This search finds the pressure that brings the minimum direct gap of GeBi3SbTe7 (P3m1) to 0.223 eV, with a tolerance of 0.006 eV. All runs were done with LDA (VWN) in FLEUR. Keep in mind that the geometries come from an earlier relaxation with rev-vdW-DF2. Only the settings 0, 1, 2 and 4 GPa can be used here, so any value in between has to be judged from these runs.

Run 1 is at 1 GPa and yields 0.252 eV.

Too high. One run is not enough to know which way to go, so the next run is at 4 GPa. It gives 0.189 eV.

From a linear estimate through the last two points, the target should be reached at roughly 2.4 GPa. Running at the nearest setting, 2 GPa, gives 0.223 eV.

That result is close enough to the target, and the search ends.